## Finding the strain along [001] under uniaxial stress that gives ZrTiN2 (P4/mmm) a chosen density

At what strain along [001] under uniaxial stress does the density of ZrTiN2 (P4/mmm) come to 6.18 g/cm³, within 0.01 g/cm³? I answered this with PET-MAD-S 1.6 calculations in UPET 0.3.1. It should be said that runs could only be carried out at -1.5, 0, +1.5 and +3 %, and no intermediate settings were considered.

I started at 0 %, which gives 6.31 g/cm³. It is known that stretching a crystal usually lowers its density. As the result up to this point was too high, this pointed towards +3 %, which gave 6.18 g/cm³. This lies close enough to the target of 6.18 g/cm³, and the search was therefore stopped after two runs.